Finding the biaxial strain in the (110) plane at which GaRu (CsCl type) reaches a chosen Drude plasma energy

The aim is a Drude plasma energy of 7.51 eV for GaRu (CsCl type), within 0.01 eV, by changing the biaxial strain in the (110) plane. Each setting was calculated with PBEsol, using the unnamed plane-wave code. Keep in mind that we can only run the calculations at -1, 0, +1 and +2 %, so the answer has to be one of those settings.

A first run at 0 % gives 7.54 eV. This is above the target. With only one point it is not clear in which direction to move, so I tried +1 % next, which gives 7.51 eV. This one is on target. With +1 %, the value comes out at 7.51 eV, after two runs in total.